## A search among crystals of space group P2_12_12_1 that contain oxygen for a given band gap

The aim of this search is to find which of 10 crystals of space group P2_12_12_1 that contain oxygen has a band gap of 3.8 eV, within 0.1 eV. The band gap is calculated for one candidate at a time with r2SCAN in the unnamed plane-wave code. The mean nearest-neighbour distance of each candidate is known from earlier calculations and is listed below.

```
candidate  mean nearest-neighbour distance (Å)
Rb2PbO2                                  2.407
KSi2BO6                                  1.649
TiVO4                                    1.825
HfTiO4                                   1.956
Na2PbO2                                  2.213
SeO2                                     1.676
TeO2                                     1.875
TiSnO4                                   1.948
Rb2SnO2                                  2.349
Li2PbO2                                  1.975
```

Within crystals of space group P2_12_12_1 that contain oxygen, earlier results suggest that the band gap is mostly smaller where the mean nearest-neighbour distance is larger. The candidates are chosen with this in mind.

1. The search started from Li2PbO2, for which the calculated band gap is 2.5 eV.
2. The result lies below the target. Accordingly, SeO2 was selected, whose mean nearest-neighbour distance of 1.676 Å is smaller. Its calculation yielded 3.8 eV.

This identifies the crystal sought, and no further candidates need to be examined.